For Al (P6_3/mmc), the pressure is varied until the lattice parameter a equals 2.77 Å within 0.01 Å. All runs use r2SCAN in GPAW 26.7.0. Only the settings 0, 1.5, 3 and 6 GPa can be used for runs.

A first run at 0 GPa gives 2.83 Å. The value so far is too high. Since pressure usually shortens the lattice parameters, 1.5 GPa was run next. It gave 2.82 Å. Not far enough yet. Continuing in the same direction, the run at 6 GPa gives 2.78 Å. The target is reached within the tolerance, and the search is stopped.